**The lattice parameter a of Ga3InO6 (Cm) as a function of share of Ga replaced by Al**

To pin down the share of Ga replaced by Al at which Ga3InO6 (Cm) had a lattice parameter a of 12.62 Å, within 0.02 Å, a series of PBE runs was made in VASP. Only a fixed set of settings was available for the simulations: 0, 16.7, 66.7, 83.3 and 100 %.

A first calculation at 16.7 % yielded 12.69 Å. The value was above the target, but one run gave no direction, so the next was made at 66.7 %, giving 12.63 Å. With that, the target of 12.62 Å was met, and the search stopped.